Search over pressure for a specified volume per atom of Ba2ZrTaO6 (P4/mmm)

The aim is to establish, by PBEsol calculations in SIESTA, the pressure at which the volume per atom of Ba2ZrTaO6 (P4/mmm) equals 13.716 Å³ to within 0.030 Å³. Runs are limited to 0, 2.5, 5 and 7.5 GPa, and no intermediate settings are available.

The first run, at 0 GPa, gives 14.094 Å³.

The value so far is too high. Since pressure lowers the volume per atom, the next setting is 2.5 GPa, on the side this indicates. It gives 13.903 Å³.

Drawing a straight line through the two most recent results puts the target near 4.9 GPa. At 5 GPa, the closest available setting, the result is 13.728 Å³.

That is close enough to the target, and the search stops at this point.